# Finding the biaxial strain in the (001) plane that gives TiTa5C6 (C2/m) a target mean nearest-neighbour distance

This workflow looks for the biaxial strain in the (001) plane that brings the mean nearest-neighbour distance of TiTa5C6 (C2/m) to 2.232 Å, with a tolerance of 0.003 Å. The calculations use PET-MAD-S 1.6 in UPET 0.3.1. The set of settings for which runs can be carried out is fixed to -3, -1.5, 0, +1.5 and +3 %.

The search starts at 0 %, where the result is 2.207 Å. Because stretching a crystal usually moves its atoms apart, and the value so far is too low, the workflow moves to +1.5 %. This run gives 2.220 Å. The last two results define a straight line that reaches the target at about +2.9 %. Since the closest setting available is +3 %, the next run uses it and gives 2.233 Å. This result is within the tolerance, so the search ends here.

The runs discussed so far appear below, listed in the order in which they were made.

```
strain (%)  mean nearest-neighbour distance (Å)
0                                         2.207
1.5                                       2.220
3                                         2.233
```